I want to find the biaxial strain in the (001) plane at which SiGeSn2O8 (Cmmm) has a minimum direct gap of 1.09 eV, to within 0.02 eV. The runs use PBE in VASP 6.6.1. The setup allows runs at 0, +1.5, +3 and +4.5 %, with no settings in between or beyond these.

Starting at +3 %, the calculation gives 0.83 eV. That is too low. With one run it is not yet clear which way to go, so a second run is made at 0 %. It gives 1.10 eV. The target of 1.09 eV is now met within the tolerance, so the search ends after two runs.